### Effect of share of O replaced by S on the lattice parameter a of PaO2 (fluorite)

This section determines, by PBEsol calculations in the unnamed code, the share of O replaced by S for which the lattice parameter a of PaO2 (fluorite) is 6.29 Å, within 0.04 Å. No settings other than 0, 25, 50, 87.5 and 100 % are accessible to calculation.

Starting at 100 %, the calculation gives 6.40 Å. At the limit of the range the value obtained was higher than required. The search therefore moves inward to 87.5 %, for which the calculation gives 6.29 Å. This result lies within the tolerance, and the search ended.